The effective hole mass of crystals that contain caesium: looking for a target value

Out of 13 crystals that contain caesium, I looked for one with an effective hole mass of 2.2 mₑ, within 0.1 mₑ. Each candidate was calculated in turn using r2SCAN in VASP. Earlier calculations give the band gap for every candidate, as shown in the following table.

```json
[
  {"candidate": "CsLi2Sb", "structure": "Heusler", "band gap (eV)": 1.1},
  {"candidate": "CsSnIBrCl", "structure": "P4/mmm", "band gap (eV)": 0.4},
  {"candidate": "CsBrO3", "structure": "R3m", "band gap (eV)": 4.5},
  {"candidate": "Cs2InAgClF5", "structure": "I4mm", "band gap (eV)": 2.5},
  {"candidate": "CsKCdSe2", "structure": "P-4m2", "band gap (eV)": 1.2},
  {"candidate": "Cs3P2Cl9", "structure": "P-3m1", "band gap (eV)": 2.3},
  {"candidate": "CsGeBrCl2", "structure": "Cm", "band gap (eV)": 1.7},
  {"candidate": "CsLuCdSe3", "structure": "Cmcm", "band gap (eV)": 2.7},
  {"candidate": "CsRbAl2Cl6", "structure": "F-43m", "band gap (eV)": 2.4},
  {"candidate": "CsSnBr3", "structure": "Pnma", "band gap (eV)": 2.8},
  {"candidate": "Cs2CaV4O12", "structure": "P4/mmm", "band gap (eV)": 2.8},
  {"candidate": "CsMg4As2P", "structure": "P4/mmm", "band gap (eV)": 1.7},
  {"candidate": "CsAuC2N2", "structure": "R-3", "band gap (eV)": 3.7}
]
```

The choice of candidates was guided by earlier results for crystals that contain caesium, in which a larger band gap is mostly accompanied by a larger effective hole mass.

First, CsLi2Sb was calculated, and the result is 0.3 mₑ. The result falls short of the target, so CsAuC2N2 was chosen for its larger band gap (3.7 eV). It gives 1.8 mₑ. The last two results give a linear estimate of about 4.4 eV for the band gap. Among those left, CsBrO3 comes nearest at 4.5 eV, and its result is 2.2 mₑ. This lies close enough to the target of 2.2 mₑ, so the search ended with this crystal after three runs.